Calculations with optB86b-vdW in VASP are used to identify which of 9 crystals of four elements has a formation energy of −1.4372 eV/atom, within 0.0700 eV/atom. The candidates are treated one at a time.

Earlier calculations provide the volume per atom for each candidate, as given in the following table.

| candidate | structure | volume per atom (Å³) |
|---|---|---|
| Ti3Al2W3C4 | P3m1 | 12.2 |
| GaInTeSe | P-3m1 | 30.1 |
| Al3Ga3WO12 | R3 | 9.7 |
| Si5Ge2SnC4 | P3m1 | 14.5 |
| SnPbSeS | Pmm2 | 27.3 |
| Y2Sc5GaN8 | C222 | 12.0 |
| Ba2TlRuO6 | Fm-3m | 14.6 |
| MnNiPdPt | Pmmm | 13.5 |
| GeSb2Te2Se2 | I-4m2 | 29.5 |

The choice is guided by earlier results for crystals of four elements, in which those with a larger volume per atom mostly also have a higher formation energy.

The first candidate is GeSb2Te2Se2, whose formation energy comes out as −0.0695 eV/atom. The result lies above the target. Moving to a smaller volume per atom, the next candidate is Ba2TlRuO6, at 14.6 Å³, and it gives −1.9020 eV/atom. The result lies below the target. Moving to a larger volume per atom, the next candidate is SnPbSeS, at 27.3 Å³, and it gives −0.5602 eV/atom. The search ends here without a match. Taken together with the guiding rule, the results so far place the volume per atom of the wanted crystal between 14.6 Å³ and 27.3 Å³, yet none of the untried candidates falls in this interval. The closest result, obtained after three runs, was that of Ba2TlRuO6, at −1.9020 eV/atom.